We search among 10 crystals that contain vanadium for one with a shear modulus of 36 GPa. A difference of 3 GPa is allowed. Each candidate is calculated in turn with SevenNet-0 in SevenNet.

Below is the formation energy of each candidate, as found in earlier calculations.

| candidate | formation energy (eV/atom) |
|---|---|
| V6AlSn (Pm-3) | -0.098 |
| ZrTaVN3 (P-6) | -1.014 |
| V5Au (Cmmm) | -0.022 |
| V5W3Ge (Fmm2) | -0.175 |
| VCrB2 (P-1) | -0.750 |
| Hf2V2WMo (C2/m) | -0.184 |
| V2W3C5 (P-6m2) | -0.221 |
| VWN2 (Imm2) | -0.654 |
| VW3Si8 (Immm) | -0.422 |
| Ti2V2WMo (C2/m) | -0.106 |

For crystals that contain vanadium, earlier results link formation energy and shear modulus. Where the formation energy is higher, the shear modulus is mostly lower. This helps us pick candidates.

Our first choice is ZrTaVN3. The calculated shear modulus is 58 GPa. The result is too high. A crystal with a higher formation energy should help. We choose VCrB2, at -0.750 eV/atom, and get 100 GPa. The rule of thumb did not work for VCrB2. Its result lies further from the target. The formation energy is only part of the story. We go on. Since the result is above the target, V5W3Ge is chosen next for its higher formation energy of -0.175 eV/atom. Its result is 34 GPa. This is the crystal we want. It took three runs to find it.